## The strain along the line at right angles to a shortest lattice vector under uniaxial stress required for a set band gap in CaCdCl4 (single layer)

The task is to determine the strain along the line at right angles to a shortest lattice vector under uniaxial stress that brings the band gap of CaCdCl4 (single layer) to 3.94 eV, allowing a deviation of 0.01 eV. Each run is a PBEsol calculation in FLEUR. All structures had been relaxed with PBE before these calculations were made. Consider only -3, -1.5, 0, +1.5 and +3 %, since runs at any other setting are not possible here.

A first calculation at 0 % gives 3.97 eV. Since the value is too high and one run does not fix the direction, a second point is taken at -1.5 %. It gives 3.98 eV.

A straight line through the last two runs reaches the target at about +4.5 %. The nearest available setting is +3 %, which gives 3.90 eV. The results at 0 % and +3 % bracket the target. A run at +1.5 % follows and gives 3.94 eV. This meets the target of 3.94 eV within the tolerance. The search ends after four runs.